## Work function of Re (hcp) as a function of thickness of a film with (11-20) faces

The aim was to find the thickness of a film with (11-20) faces that brings the work function of Re (hcp) to 4.421 eV, within 0.010 eV. I calculated it with PBE in VASP 6.6.1. I can only run the calculation at the following settings: 5.5, 6.9, 8.3 and 9.7 Å.

The first run, at 9.7 Å, gives 4.391 eV. At the extreme setting used first, the result was too low. I therefore turned to the remaining side and ran 8.3 Å, which gives 4.426 eV. With this result the search is finished, after two runs in total.